# Target mean nearest-neighbour distance for Ca2N (R-3m) and the pressure that yields it

The mean nearest-neighbour distance of Ca2N (R-3m) depends on the pressure. Which pressure gives 2.406 Å, within 0.001 Å? MACE-MPA-0 calculations in MACE 0.3.16 are used to find out. Runs are available only at 0, 1, 2 and 3 GPa.

At 0 GPa, the first run gives 2.426 Å.

So far the value is too high. The search moves to 2 GPa because pressure usually brings the atoms closer together. Result: 2.406 Å. This is within the tolerance. The search ends.